# How to pick, from crystals of space group Imm2 that contain oxygen, a crystal with a given maximum atomic spin moment

The task is to pick out, from 14 crystals of space group Imm2 that contain oxygen, one that has a maximum atomic spin moment of 0.841 μB within 0.040 μB. We calculate the maximum atomic spin moment for a single candidate at a time with PBE, run in VASP 6.6.1. The table below lists the density of states near the Fermi level of all candidates, taken from calculations done earlier.

```
candidate,DOS within 0.2 eV of the Fermi level (states/eV per atom)
Sr2IrS2O2,0.50
TiWO4,0.40
MgCu2O3,0.79
TiNbO4,0.59
SrCaRu2O6,0.43
BaRu2SnO6,0.64
Sr2RhS2O2,0.45
Zn2CuO3,0.58
CaRu2PbO6,0.62
ZnCdNiO3,0.24
BaCaRu2O6,0.41
ZnCu3O4,0.54
SrRu2PbO6,0.47
HfTiTaO6,0.55
```

Earlier work on crystals of space group Imm2 that contain oxygen shows a trend that helps here, since a higher density of states near the Fermi level tends to come with a smaller maximum atomic spin moment. Following this trend, we can pick the next candidate more sensibly. To get started, we calculate HfTiTaO6 and obtain 0.796 μB. This is too low, so we next try a crystal with a lower density of states near the Fermi level: ZnCu3O4, whose density of states near the Fermi level is 0.54 states/eV per atom. It gives 0.551 μB. With ZnCu3O4, the value went the wrong way, so the density of states near the Fermi level cannot be the only thing that counts. The search goes on. To bring the value up toward the target, we pick a crystal with a lower density of states near the Fermi level, namely Sr2RhS2O2 with 0.45 states/eV per atom. It yields 0.460 μB. The result for Sr2RhS2O2 has moved away from the target, against our rule of thumb, which shows that the density of states near the Fermi level is not all that matters. We continue the search from here. To bring the value up toward the target, we pick a crystal with a lower density of states near the Fermi level, namely TiWO4 with 0.40 states/eV per atom. It yields 0.830 μB. So this is the crystal we were looking for, with a result close enough to 0.841 μB. The search took four runs.